Using PET-OMAD-S in UPET, we calculate the elastic constant C33 of 12 crystals of space group P3m1 one at a time until one reaches 133.6 GPa, within 10.0 GPa.

As a starting point, the following table gives the mean nearest-neighbour distance of each candidate, taken from earlier calculations.

```
candidate    mean nearest-neighbour distance (Å)
GaB2SbN2                                    1.68
Ga2BSbAs2                                   2.29
Ga2In4As3N3                                 2.21
TaWMoAs3                                    2.55
MgCd5Se3S3                                  2.53
In3SbAs2                                    2.67
MgZn2Te3                                    2.66
In3Sb2P                                     2.68
Ga5InAs6                                    2.47
Mg3Cd3Se5S                                  2.56
Al2InSbAs2                                  2.54
In8Sb4AsP3                                  2.63
```

Among crystals of space group P3m1, a larger mean nearest-neighbour distance has mostly gone together with a lower elastic constant C33 in earlier results, and the search makes use of this. We begin with Al2InSbAs2, for which the calculation gives 114.1 GPa. Since the value is too low, we move to a crystal with a smaller mean nearest-neighbour distance, namely Ga5InAs6 at 2.47 Å. Its result is 134.2 GPa. Since this result falls within the tolerance, this is the crystal that was sought, found after two runs.